At which share of Cl replaced by Br does the band gap of MgZnCl4 (C2/m) reach 3.70 eV, within 0.05 eV? Calculations with PBE+D3(BJ) in Quantum ESPRESSO 7.5 answer this question. For this search, the permitted settings are 0, 37.5, 75 and 100 % and no others.

The first run, at 100 %, gives 3.34 eV. Because the opening run already used the outermost setting and came out too low, the search could move in one direction only. The next run used 75 %, with the result 3.43 eV. The last two runs, joined by a straight line, point to about 0 %. Taking the nearest setting, 0 %, gives 4.39 eV. A straight line through the last two runs reaches the target at about 54 %. The nearest available setting is 37.5 %, which gives 3.69 eV. That is close enough to 3.70 eV, so the search stops after four runs.

The table below gives every run in the order of execution.

\begin{tabular}{lr}
\hline
share replaced (\%) & band gap (eV) \\
\hline
100 & 3.34 \\
75 & 3.43 \\
0 & 4.39 \\
37.5 & 3.69 \\
\hline
\end{tabular}